## Finding the biaxial strain in the (0001) plane that gives TiAl (WC type) a target Fermi velocity

We ask at which biaxial strain in the (0001) plane the Fermi velocity of TiAl (WC type) reaches 3.089 ×10⁵ m/s, within 0.010 ×10⁵ m/s. We answer this with PBE calculations in ABINIT 10.8.3. Calculations are available only at -3, -2, -1 and 0 %.

We begin with 0 %, which gives 2.943 ×10⁵ m/s. At the edge of the available range, the first setting gives a value below the target. The search is thus restricted to one side. Setting -2 % is tried next and yields 3.089 ×10⁵ m/s. With this result inside the tolerance, the search stops.